Finding a match for a given density in crystals that contain oxygen

Search among 12 crystals that contain oxygen for a density of 10.581 g/cm³, tolerance 0.200 g/cm³. Method: PBEsol in VASP 6.6.1, one candidate per run.

The mean atomic mass of each candidate is already known:

| candidate | structure | mean atomic mass (u) |
|---|---|---|
| Zr2HfO6 | Immm | 51 |
| WO3 | ReO3 type | 58 |
| AlSbO4 | P3_221 | 35 |
| MgPt3O6 | Cmmm | 71 |
| ZrRuO4 | I4_1md | 43 |
| CoSO4 | Cmcm | 26 |
| Sr2TiFeO6 | P4/mmm | 37 |
| Zr2TiN2O | I4/mmm | 46 |
| NaMo2O4 | I4_1/amd | 40 |
| Li4ZnGeO4 | C2/m | 23 |
| La2O3 | P6/mmm | 65 |
| SiGeO4 | Pmmm | 27 |

Earlier results on crystals that contain oxygen are used here. In that group, the density is mostly higher where the mean atomic mass is higher.

1. ZrRuO4 is calculated first and gives 6.159 g/cm³.
2. The result is below target. We move to a higher mean atomic mass and pick MgPt3O6 (71 u). Result: 10.522 g/cm³.

This is the crystal in question, and the search is done.